Among 12 crystals that contain magnesium, we seek one with a band gap of 0.43 eV ± 0.08 eV, computing candidates in turn with PBE using VASP 6.6.1.

From earlier calculations, the candidates have the following formation energies:

```
candidate     structure  formation energy (eV/atom)
MgW2        cubic Laves                      0.5280
NaMgAs         P6_3/mmc                     -0.5164
Mg2TiSiO6            Cm                     -2.7307
YMg2VO6              Cc                     -2.7095
MgSe          rock salt                     -1.2400
MgZn2O3            P2/m                     -1.7725
Mg7HgSe2S6           Cm                     -1.2189
MgZn2              C2/m                     -0.0427
CaMg               Cmmm                     -0.0546
MgAlInS4           Imma                     -0.9778
MgCoO2           Pmn2_1                     -1.6482
Mg2Cd4SeS5         P3m1                     -0.8726
```

Among crystals that contain magnesium, a higher formation energy has mostly gone with a smaller band gap in earlier results, and this guides the search.

For MgZn2O3, the first candidate, the band gap is 1.26 eV. This is too high, so a crystal with a higher formation energy follows: Mg2Cd4SeS5 (-0.8726 eV/atom), giving 1.45 eV. The step to Mg2Cd4SeS5 went the wrong way, showing that the formation energy is not all that counts. We continue. To lower the result, the next candidate has a higher formation energy: MgW2 at 0.5280 eV/atom, yielding 0.00 eV. Linear estimation suggests a formation energy of about 0.1126 eV/atom. Among those left, MgZn2 (-0.0427 eV/atom) is closest, with a result of 0.00 eV. Since the value lies below the target, we turn to NaMgAs, whose formation energy is lower at -0.5164 eV/atom. It gives 0.43 eV. This crystal fulfils the requirement, and the search is complete after five runs.